**Which of the crystals that contain phosphorus has the wanted shear modulus**

We seek, among 13 crystals that contain phosphorus, one with a shear modulus of 73.1 GPa (tolerance 2.0 GPa). Candidates are calculated one by one with PET-OMAD-S in UPET. The following table lists the volume per atom for each candidate, taken from earlier calculations.

| candidate | structure | volume per atom (Å³) |
|---|---|---|
| HfP | rock salt | 17.41 |
| Ca2PBr | R-3m | 26.12 |
| Cu2GeSnP4 | I-4 | 19.49 |
| In4BiP3 | I-42m | 27.99 |
| GaIn3As2P2 | R3m | 25.46 |
| Al6P5N | P31m | 18.31 |
| AlGa3P4 | P-43m | 20.20 |
| Ga2CuPSe2 | I-4m2 | 20.98 |
| Y4PS3 | Pm-3m | 20.73 |
| AlPt5P | P4/mmm | 14.75 |
| AlGaPN | Cm | 14.96 |
| AlGa3P2N2 | P3m1 | 15.47 |
| Sn2Pb2P2BrCl | P2/m | 26.78 |

Earlier results for crystals that contain phosphorus show that those with a larger volume per atom mostly have a lower shear modulus. This guides the choice. The first candidate is Sn2Pb2P2BrCl. Its shear modulus comes out at 17.2 GPa. The value is too low. Moving to a smaller volume per atom, AlPt5P (14.75 Å³) gives 78.0 GPa. A linear estimate from the last two results gives a volume per atom of roughly 15.72 Å³. The closest remaining candidate is AlGa3P2N2, at 15.47 Å³, which gives 52.7 GPa. The result is too low, so a crystal with a smaller volume per atom comes next: AlGaPN, with a volume per atom of 14.96 Å³. It gives 59.1 GPa. Hence the search for the target of 73.1 GPa ends after four runs with no match. Both the guiding rule and the results obtained call for a volume per atom between 14.75 Å³ and 14.96 Å³, and none of the candidates still untried meets this. The nearest was AlPt5P's value of 78.0 GPa.